## A target mean nearest-neighbour distance among crystals of space group I4/mmm

Which of these 16 crystals of space group I4/mmm reaches a mean nearest-neighbour distance of 3.104 Å, within 0.050 Å? We find out by running r2SCAN in VASP on one candidate after another.

Here are the candidates with their known mean atomic mass:

| candidate | mean atomic mass (u) |
|---|---|
| Ag | 107.87 |
| Ga2TeS2 | 66.23 |
| Nb3Ag4 | 101.46 |
| TaAl5Pt2 | 88.25 |
| LaN2 | 55.64 |
| BaAl4 | 49.05 |
| Zr2BC2 | 43.46 |
| BaMnSb2 | 108.95 |
| KLi2BN2 | 15.30 |
| ZrNi2Si2 | 52.96 |
| Al3Fe4 | 43.48 |
| Ti2Cu | 53.09 |
| GeO2 | 34.88 |
| Ta | 180.95 |
| TiPd2 | 86.90 |
| Cu | 63.55 |

Earlier results for crystals of space group I4/mmm show that those with a higher mean atomic mass mostly have a larger mean nearest-neighbour distance. We use this to guide the choice.

The first candidate, Al3Fe4, comes out at 2.502 Å. Too low, so we move to a higher mean atomic mass and try TaAl5Pt2 (88.25 u), which gives 2.594 Å. Since the result is below the target, we pick BaMnSb2, with a higher mean atomic mass of 108.95 u. Result: 3.070 Å. That matches 3.104 Å within the tolerance, so this crystal is our answer.